The search covers 11 crystals of space group I-4m2. Band gap is calculated successively with PBE in FLEUR until a value within 0.060 eV of 2.953 eV is found. Before the property calculations, each structure was relaxed with PBEsol. Known values of mean atomic mass for all candidates:

```
candidate   mean atomic mass (u)
NbAl2Ru                     62.0
Al2GaAsP2                   43.4
CdTe                       120.0
Ga2InB2As5                  65.0
Al3Sb2P                     59.2
Al2InAs3                    65.6
AlB2AsP2                    30.9
Ni2AuPd                    105.2
Al2BN3                      17.8
NbVO4                       34.6
ErCoAuB2                    89.0
```

The choice of the next candidate follows a trend seen in earlier results for crystals of space group I-4m2: a higher mean atomic mass mostly comes with a smaller band gap.

Candidate 1: Ga2InB2As5, result 0.257 eV.

Below target. A candidate with a lower mean atomic mass is taken: Al2BN3, mean atomic mass = 17.8 u, giving 2.964 eV.

This is the crystal being searched for, and the search ends.